This search seeks the strain along [110] under uniaxial stress for which Ti3Ir (Pm-3n) has a mean nearest-neighbour distance of 2.5488 Å, with a tolerance of 0.0006 Å. Each run is an r2SCAN-L calculation performed in VASP. Within this study, a crystal can be evaluated at 0, +0.75, +1.5 and +2.25 % only.

The search begins at 0 %, where the result is 2.5769 Å. The first run lay at the limit of the available settings, and its value is too high. Of the settings left, +1.5 % is taken next. The result is 2.5507 Å. The last step moved in the right direction but not far enough. The next run is therefore made further on, at +2.25 %, and gives 2.5491 Å. This value satisfies the tolerance, and the search therefore ends.